For Y2ZrO5 (C2/c), the biaxial strain in the (001) plane is sought at which the density comes to 5.05 g/cm³, within 0.01 g/cm³. Each run is a calculation with PBEsol in Quantum ESPRESSO. The set of settings at which calculations were possible is limited to 0, +0.75, +1.5 and +2.25 %.

The starting point is 0 %, for which the calculation returns 5.16 g/cm³. At this stage the result is too high. It is known that stretching a crystal usually lowers its density, and the search therefore moves to +1.5 %. This setting gives 5.09 g/cm³. The last two results, joined by a straight line, indicate a setting of about +2.36 %. The next run uses the closest available value, +2.25 %, and gives 5.05 g/cm³. Since this agrees with the target of 5.05 g/cm³ to within the tolerance, the search concludes after three runs.